Using revPBE in SIESTA 5.4.2, we calculate the formation energy of candidates from a set of 9 crystals of space group P-43m, one at a time, until one lies within 0.100 eV/atom of −3.188 eV/atom.

From earlier calculations we already know the volume per atom of every candidate. The values are collected here:

| candidate | volume per atom (Å³) |
|---|---|
| Hf3TiO8 | 11.1 |
| Hf3SnO8 | 11.5 |
| Hf3SiO8 | 10.8 |
| AlIn3N4 | 14.9 |
| Cu3AgCl4 | 22.7 |
| CuAg3Cl4 | 26.5 |
| ZrHf3O8 | 11.4 |
| AlBi3N4 | 19.1 |
| Y3AlN4 | 16.5 |

We can use a trend from earlier results here. For crystals of space group P-43m, those with a larger volume per atom mostly also have a higher formation energy. Our first candidate, Y3AlN4, gives a formation energy of −1.363 eV/atom. Since the result is too high, the next candidate should have a smaller volume per atom. We take Hf3SiO8 (10.8 Å³) and get −3.102 eV/atom. This is the one we were looking for, found after two runs.